Runs at different values of the strain along [010] under uniaxial stress were performed with r2SCAN in VASP in order to bring the mean nearest-neighbour distance of RbAu3S2 (C2/m) to 2.4814 Å, within 0.0005 Å. The set of settings for which runs are possible is limited to -2.25, -1.5, -0.75 and 0 %.

The initial run is performed at 0 % and gives 2.4872 Å. It is known that stretching a crystal usually moves its atoms apart. With the value so far too high, -1.5 % was therefore calculated next, giving 2.4817 Å. Since the deviation from 2.4814 Å is within the tolerance, this setting was accepted and the search was terminated after two runs.